Finding a crystal with a set mean nearest-neighbour distance among crystals that contain palladium

The task was to find, among 13 crystals that contain palladium, one whose mean nearest-neighbour distance was 2.443 Å within 0.030 Å. Candidates were calculated one at a time with LDA in SIESTA 5.4.2.

The mean atomic mass was already known for each candidate and is listed below.

```
candidate             mean atomic mass (u)
Ti2AlPd3Cl2 (I-4m2)                  64.11
Ti4PdPt3Ge4 (P-43m)                  97.80
Cu2PdO4 (I4_1/a)                     42.50
CoPdGe2 (Pmn2_1)                     77.65
Ba2ZrPdO6 (Fm-3m)                    56.83
PdRh2 (Immm)                        104.08
Pd2Si (antifluorite)                 80.31
In4Ag6AuPd (Cm)                     117.49
BaPdO2 (P4/mmm)                      68.94
PdTeSe (P3m1)                       104.33
YPd2Si2 (I4/mmm)                     71.58
CaPd (CsCl type)                     73.25
PdPtTe2 (C2/m)                      139.18
```

Among crystals that contain palladium, earlier results had shown that the mean nearest-neighbour distance was mostly larger where the mean atomic mass was higher. We used this to pick candidates.

First, PdRh2 was calculated and gave 2.656 Å. The result was above the target, so CoPdGe2 came next, at a lower mean atomic mass of 77.65 u. It gave 2.372 Å. The linear estimate pointed to a mean atomic mass of about 84.26 u. Among the remaining candidates, Pd2Si was nearest with 80.31 u, and it gave 2.429 Å. This crystal was the one sought, which ended the search.